**Crystals of three elements screened by density**

Question: which of the 11 crystals of three elements has a density of 7.02 g/cm³, within 0.20 g/cm³? The density is calculated with r2SCAN+D3(BJ) in VASP, one candidate at a time. Known in advance, the mean atomic mass of every candidate:

| candidate | structure | mean atomic mass (u) |
|---|---|---|
| BPO4 | I-4 | 17.63 |
| TaAsI | P-6m2 | 127.59 |
| CdSn5O6 | P4mm | 66.83 |
| NaTlF2 | R-3m | 66.34 |
| NbW3Te8 | Pm | 138.77 |
| HfPtS4 | P2/m | 83.64 |
| HgSnSe2 | R3m | 119.31 |
| CuSn3O4 | P4mm | 60.46 |
| B7SbN8 | P-6m2 | 19.34 |
| Zr3TaTe8 | P2/m | 122.95 |
| SnTeSe | P-3m1 | 108.43 |

In earlier results for crystals of three elements, the density is mostly higher where the mean atomic mass is higher. This is used to select among the candidates.

First candidate: SnTeSe, with a density of 6.24 g/cm³. Too low. Next candidate, higher in mean atomic mass: TaAsI (127.59 u), with 8.91 g/cm³. Estimate (straight line, last two results): mean atomic mass of 114.03 u. Remaining candidate closest to it: HgSnSe2, 119.31 u. Result: 6.57 g/cm³. Linear estimate from the last two results: mean atomic mass about 120.90 u. Closest remaining candidate: Zr3TaTe8, at 122.95 u. Result: 6.89 g/cm³. The result matches the target 7.02 g/cm³, so this is the crystal looked for. The search stops after four runs.